The question is at which thickness of a film with (110) faces the minimum direct gap of BeSnAs2 (I-42d) reaches 0.977 eV, within 0.020 eV. I answered it with r2SCAN+rVV10 calculations in VASP. Before these calculations, the structures had been relaxed with a different method, r2SCAN. The choice is limited to 4, 7.9, 11.9 and 15.8 Å, so any answer has to be one of those.

The first run, at 15.8 Å, gives 0.941 eV. The first run already used the setting at the end of the range, and the value came out too low. That leaves only the settings on one side to try, so the next run was 11.9 Å. It gave 0.987 eV. The result is within the tolerance around the target, which ends the search after two runs.